Question: for which strain along [001] under uniaxial stress is the mean nearest-neighbour distance of W3Si5Ge (Fmm2) equal to 2.594 Å, within 0.003 Å? I settle it with calculations at the MACE-MPA-0 level in MACE. The settings available to me are -3, -2, -1 and 0 %, and nothing in between.

I start at 0 %, which gives 2.605 Å. The result is too high. I know that stretching a crystal usually moves its atoms apart, so the next setting is -2 %. It gives 2.572 Å.

The straight line through the last two runs crosses the target at about -0.7 %. I therefore calculate at -1 %, the nearest setting, which yields 2.592 Å. With this I have met the target of 2.594 Å after three runs.